### Setting the volume per atom of Fe2CoNiB2 (Pma2) through the biaxial strain in the (001) plane

Take Fe2CoNiB2 (Pma2). We change its biaxial strain in the (001) plane until the volume per atom is 8.60 Å³, within 0.01 Å³. The calculations are PBEsol, done in VASP 6.6.1. There are runs at 0, +0.5, +1 and +1.5 %. Those are the only settings we can use.

Start with 0 %. The value comes out at 8.53 Å³. Right now we are too low. From physics, stretching a crystal usually gives it more volume. So the next run should use +0.5 %. That run gives 8.58 Å³. We moved toward the target but stopped short. The next run is at +1.5 %, further on. That gives 8.69 Å³. Now the target is caught between +0.5 % and +1.5 %. We run at +1 %. The result is 8.63 Å³. Look at +0.5 % and +1 %, which sit next to each other. The target 8.60 Å³ falls between their results. But neither one is close enough. Of the two, +0.5 % comes closest, at 8.58 Å³. Drawing a line between them, we would hit the target near +0.70 %.

Here are all the runs from above, in the order they were made.

```
strain (%)  volume per atom (Å³)
0                           8.53
0.5                         8.58
1.5                         8.69
1                           8.63
```